At which thickness of a film with (110) faces does the band gap of AlP (zinc blende) come to 1.824 eV, within 0.050 eV? To answer this, r2SCAN calculations are run in VASP at several settings. The set of settings for which runs can be carried out is fixed to 3.9, 7.7, 11.6 and 15.5 Å.

The first run, at 11.6 Å, gives 1.623 eV.

That is lower than needed. To find out which way to go, a second run is made at 3.9 Å, with the result 2.658 eV.

The runs at 3.9 Å and 11.6 Å bracket the target. A run at 7.7 Å, which lies between them, gives 1.801 eV.

This value matches 1.824 eV within the tolerance, which ends the search.